For GeO2 (P4_2/mnm) I look for the strain along [001] under uniaxial stress that brings the maximum zone-centre phonon frequency without LO shift to 793.5 cm⁻¹, give or take 0.5 cm⁻¹, using PET-OMat-S+D3(BJ) in UPET 0.3.1. The settings available to me are -1, 0, +1 and +2 %, and no others.

Run 1, at 0 %, gives 801.0 cm⁻¹.

The value is above the target, but one point is not enough to know which way to go. At +1 % I get 797.3 cm⁻¹.

Taking the last two points as a straight line puts the target at roughly +2.0 %, so I go to +2 %, the nearest setting. It gives 793.6 cm⁻¹.

That is inside the tolerance, and I need no further runs.